Matching a wanted band gap within crystals of space group R3m that contain selenium

The task is to find which of 11 crystals of space group R3m that contain selenium reaches a band gap of 0.80 eV ±0.04 eV. Candidates are run one by one with PBEsol in VASP. The mean atomic mass is already known for each candidate:

| candidate | mean atomic mass (u) |
|---|---|
| Cd4TeSeS2 | 90.0 |
| Zn5TeSe2S2 | 67.7 |
| VCu3SeS3 | 52.1 |
| Zn8TeSe7 | 75.2 |
| Zn5Te2Se2S | 77.2 |
| In4TeSeC2 | 86.2 |
| Zn2Hg2TeSe2S | 106.2 |
| InCuSe2 | 84.1 |
| AlCdAsSe | 73.3 |
| Ga4CdSb4Se | 95.7 |
| CdPb3Se3S | 125.4 |

Going by past results for crystals of space group R3m that contain selenium, those with a higher mean atomic mass mostly show a smaller band gap, and the candidate is chosen accordingly.

I started with AlCdAsSe. Its band gap comes out as 1.03 eV.

Too high. A higher mean atomic mass should help, so InCuSe2 (84.1 u) comes next and yields 0.00 eV.

Joining the last two results by a straight line, the target falls at a mean atomic mass of about 75.7 u. Next is Zn8TeSe7, at 75.2 u: 0.37 eV.

Short answer: no hit. If the results so far and the search rule hold, the wanted crystal should have its mean atomic mass between 73.3 u and 75.2 u, and the untried candidates all lie outside that range. Closest result: AlCdAsSe with 1.03 eV.